The question is which of 10 crystals of four elements has an effective electron mass of 0.116 mₑ. A tolerance of 0.020 mₑ is allowed. Each candidate is calculated one at a time with r2SCAN in VASP 6.6.1. The band gap of every candidate is known from earlier calculations. It is shown below.

```
candidate    structure  band gap (eV)
Ba2Zr3SnO9      P4/mmm          3.541
ZrHfPb2O6         I4mm          2.646
Y2SiSnO7            Cm          4.429
CdAg2SnS4         Ama2          0.400
In6TeSe2S12       I4/m          1.761
YScAlN3             Pm          0.994
GaInSeS         Pmn2_1          1.845
KLaTi2O6         Fm-3m          2.197
AlGa3Cd2S8          C2          2.857
Sr2Zr3SnO9      P4/mmm          3.192
```

We limit the rule to crystals of four elements. For these, earlier results show that a larger band gap mostly means a larger effective electron mass. The next candidate is chosen accordingly.

The first calculation is for Y2SiSnO7. It yields 0.518 mₑ.

Too high. The next candidate needs a smaller band gap. We take ZrHfPb2O6, at 2.646 eV. The result is 0.328 mₑ.

A linear estimate asks for a band gap of about 0.657 eV. Of the remaining crystals, CdAg2SnS4 is nearest, with 0.400 eV. This gives 0.114 mₑ.

The search ends with CdAg2SnS4. Its value, 0.114 mₑ, meets the target. It took three runs.